The study seeks the biaxial strain in the (0001) plane at which Ti4AlInC2 (P-6m2) has a volume per atom of 14.880 Å³, within 0.070 Å³. We run PBE in CP2K 2026.2 to find it. Runs are available at -3, -1.5, 0, +1.5 and +3 % and at no other setting.

We start at 0 % and obtain 14.585 Å³. The value so far is too low. Since stretching a crystal usually gives it more volume, the search moves to +3 %, which gives 15.268 Å³. A straight line through the two latest points meets the target near +1.3 %. At +1.5 %, the closest available setting, we obtain 14.923 Å³. This falls inside the tolerance, and no further run is needed.